# GaIn2As2P (Cm): adjusting biaxial strain in the (001) plane to reach a prescribed density

Calculations with PBEsol, performed in VASP, are used to determine the biaxial strain in the (001) plane at which the density of GaIn2As2P (Cm) equals 5.35 g/cm³ to within 0.01 g/cm³. Within this study, a crystal can be evaluated at -2, -1, 0, +1 and +2 % only.

At +1 %, the initial calculation yields 5.19 g/cm³. So far the value is too low. It is known that stretching a crystal usually lowers its density. The search therefore moves to 0 %, and the result is 5.25 g/cm³.

According to a linear estimate based on the last two runs, the target should be met at about −1.7 %. At −2 %, the nearest setting that can be used, the result is 5.37 g/cm³. With the target bracketed by the runs at −2 % and 0 %, the calculation is repeated at −1 %, which lies in between, and gives 5.31 g/cm³. Although 5.35 g/cm³ lies between the results for −2 % and −1 %, which are adjacent among the available settings, neither result falls within the tolerance. Of the two, −2 % comes closest, with 5.37 g/cm³. Interpolating linearly gives an estimate of about −1.7 %.